The defect formation energy of 10 point defects in crystals that contain indium is calculated one candidate after another with PBEsol in the unnamed plane-wave code, until one is within 0.20 eV of -2.83 eV.

For each candidate, the maximum shift of a host atom is already known from earlier calculations and is shown in the table.

\begin{tabular}{lrrr}
\hline
candidate & crystal structure & defect & max. shift of a host atom (Å) \\
\hline
In4As2PN & R3m & P vacancy, cell of 31 atoms & 0.83 \\
In6As5P & Cm & In vacancy (site 3 of 6), cell of 35 atoms & 0.44 \\
Al3In & I4/mmm & Al vacancy (site 1 of 2), cell of 35 atoms & 0.22 \\
Ga2InAs3 & Cm & As vacancy (next to 1 Ga and 3 In), +0.8\% biaxial strain in the (10-10) plane, cell of 23 atoms & 0.34 \\
ScInSi2O7 & C2 & Si vacancy, cell of 32 atoms & 1.29 \\
ScGaIn2O6 & R3 & In interstitial, cell of 41 atoms & 0.67 \\
Sc2Al2InN5 & R3m & Al-on-In antisite, cell of 40 atoms & 0.13 \\
GaInTeSe & – & In vacancy, sheet, cell of 35 atoms & 1.28 \\
ScInN2 & P3m1 & N vacancy (next to 3 In and 1 Sc), −2\% biaxial strain in the (0001) plane, cell of 35 atoms & 0.13 \\
AlGa3In3Sb7 & R3m & In-on-Ga antisite (site 2 of 3), cell of 42 atoms & 0.17 \\
\hline
\end{tabular}

The choice was guided by earlier results for point defects in crystals that contain indium, in which a larger maximum shift of a host atom mostly comes with a higher defect formation energy.

The first candidate is the In vacancy in GaInTeSe, with a defect formation energy of 2.00 eV. Since the value is too high, the next candidate should have a smaller maximum shift of a host atom. The P vacancy in In4As2PN (0.83 Å) is chosen and gives 1.81 eV. Because the result is too high, the In vacancy in In6As5P is calculated next, as its maximum shift of a host atom of 0.44 Å is smaller. It gives 3.23 eV. Contrary to the rule of thumb, the In vacancy in In6As5P gives a value further from the target, so maximum shift of a host atom is not the only factor. Because the result is too high, the Al-on-In antisite in Sc2Al2InN5 is calculated next, as its maximum shift of a host atom of 0.13 Å is smaller. It gives -2.77 eV. With this result the search is complete: this crystal is the one required.